### Locating a specified ionisation energy among films with (001) faces

One candidate at a time, PBE calculations in CP2K 2026.2 give the ionisation energy of 12 films with (001) faces, until one reaches 6.59 eV within 0.10 eV. The crystal structures were relaxed beforehand with a different method, PBEsol. For each candidate, the band gap is already known from earlier calculations:

```
candidate,crystal structure,film,band gap (eV)
CaMgSi(001),Pnma,8.2 Å,0.2
ZnWO4(001),P2/c,9.8 Å,2.9
SrHfO3(001),Pnma,8.6 Å,3.6
TiO2(001),Pnma,9.0 Å,2.7
MgZr2O5(001),Cmcm,15.6 Å,3.9
SrMgS2(001),–,"10 Å, Sr at the surface",2.2
SiO2(001),rutile,6.7 Å,2.3
MnWO4(001),P2/c,7.5 Å,0.9
AlGaO3(001),C2/m,11.1 Å,1.9
NbSeBr(001),F-43m,10.3 Å,0.2
ScNbO4(001),P2/c,5.1 Å,2.8
YNbO4(001),P2_1,5.3 Å,2.4
```

The choice of candidate follows a trend from earlier results for films with (001) faces: where the band gap is larger, the ionisation energy is mostly higher as well.

Calculation of ZnWO4(001) comes first and gives 7.79 eV. The result is too high, so the next candidate has a smaller band gap: SrMgS2(001), with 2.2 eV. It gives 4.68 eV. The linear estimate from the last two results is a band gap of about 2.6 eV. The closest remaining candidate is TiO2(001), with 2.7 eV. It gives 6.59 eV. The result is close enough to the target, and the search stops at this crystal.